### Solution: choosing the biaxial strain in the (111) plane that gives LiZnP (half-Heusler) its wanted density

Problem: at which biaxial strain in the (111) plane does the density of LiZnP (half-Heusler) reach 3.812 g/cm³, within 0.009 g/cm³? Calculations with PBEsol in VASP answer this. Runs can be done only at -3, -2, -1 and 0 %.

Starting at 0 %, the result is 3.756 g/cm³. Here the value is too low. It is known that stretching a crystal usually lowers its density, so -2 % is chosen next. The run gives 3.878 g/cm³. By a linear estimate from the last two runs, the target lies near -0.9 %. The closest setting available, -1 %, gives 3.817 g/cm³. Here the result meets the target of 3.812 g/cm³ within the tolerance, and the search is finished.